Locating the biaxial strain in the (0001) plane at which VOF (R-3) attains a given volume per atom

This section reports on a search for the biaxial strain in the (0001) plane at which VOF (R-3) attains a volume per atom of 10.58 Å³, with a tolerance of 0.02 Å³. All runs use MACE-MPA-0+D3(BJ) in MACE. The runs are restricted to -1.6, -0.8, 0, +0.8 and +1.6 %, and no other settings are available.

The initial run was made at 0 % and produced 10.69 Å³.

The value obtained so far is too high. Since stretching a crystal usually gives it more volume, the next run was made at -0.8 %, which gives 10.57 Å³.

The search is therefore complete, having required two runs in total.